## Screening crystals that contain tantalum for a wanted band gap

Search over 10 crystals that contain tantalum for a band gap of 3.110 eV within 0.200 eV. Method: RPBE in GPAW 26.7.0, one candidate per run. The geometries come from an earlier relaxation with PBEsol. Each candidate's mean atomic mass is known beforehand and given below.

| candidate | structure | mean atomic mass (u) |
|---|---|---|
| MgTa2O6 | P4_2/mnm | 54 |
| TaVSe5 | I4mm | 90 |
| TiTaO4 | Cmmm | 49 |
| Sr2TaGaO6 | Fm-3m | 52 |
| Li7TaO6 | R3 | 23 |
| TaNbO5 | Pmn2_1 | 51 |
| Ba2TaAlO6 | P4/mmm | 58 |
| TaNbSe5 | I4mm | 96 |
| KNaTaNbO6 | R3 | 43 |
| TaSiC2 | P3m1 | 58 |

Guide: for crystals that contain tantalum, earlier results show a smaller band gap mostly where the mean atomic mass is higher. The first run, for KNaTaNbO6, gives 4.151 eV. Too high. Next is MgTa2O6, whose mean atomic mass is higher (54 u). Result: 2.995 eV. So this crystal is the one sought.